This section searches 9 crystals of space group P3m1 for a Debye temperature of 156 K, with a tolerance of 10 K. The Debye temperature is calculated for each candidate in turn, with PBE in the unnamed code. For each candidate, the mean atomic mass is already known:

| candidate | mean atomic mass (u) |
|---|---|
| Zn2Hg2SeS3 | 88 |
| Si5Sn | 43 |
| Hg6TeSe5 | 144 |
| GaAlN2 | 31 |
| Cd6TeSe5 | 100 |
| MgHgTeSe | 108 |
| KTlSnF6 | 53 |
| Al3NiPt | 67 |
| Zn6TeSe5 | 76 |

Among crystals of space group P3m1, a higher mean atomic mass has mostly gone with a lower Debye temperature in earlier results, and the search uses this as a guide.

The search starts with Hg6TeSe5, whose Debye temperature comes out as 139 K.

Since the value is too low, the search turns to a lower mean atomic mass, choosing MgHgTeSe (108 u). It gives 163 K.

Since the value is within the tolerance, this crystal is the answer, and no further crystals need to be checked.